### The thickness of a film with (110) faces at which ScAg (CsCl type) reaches a chosen density of states near the Fermi level

Using PBE as run in GPAW, calculations are performed for ScAg (CsCl type) at several values of the thickness of a film with (110) faces until its density of states near the Fermi level lies within 0.001 states/eV per atom of 1.263 states/eV per atom. For this question, the available settings are 4.9, 7.3, 9.7 and 12.2 Å. Runs at any setting in between cannot be made.

The first calculation, at 12.2 Å, gives 1.063 states/eV per atom. With the first run at an extreme setting and its value too low, all remaining choices lay on one side. Of these, 7.3 Å was taken next. Its result was 1.260 states/eV per atom. The change was in the right direction, though too small, and the setting is therefore taken further, to 4.9 Å. The result is 1.263 states/eV per atom. The value now agrees with the target of 1.263 states/eV per atom within the tolerance, and the search is complete after three runs.